The aim is to find the pressure at which the band gap of Ga7Te10 (R32) reaches 1.06 eV, within 0.01 eV. This is determined by calculations with r2SCAN in VASP. Calculations are available only at the following settings: 0, 2, 4, 6 and 8 GPa.

A first calculation is carried out at 0 GPa. It gives 1.16 eV. At the extreme setting used first, the computed value is too high. The remaining settings lie on a single side, and 4 GPa is taken next. It gives 1.07 eV. This is sufficiently close to 1.06 eV, and the search concludes at this point.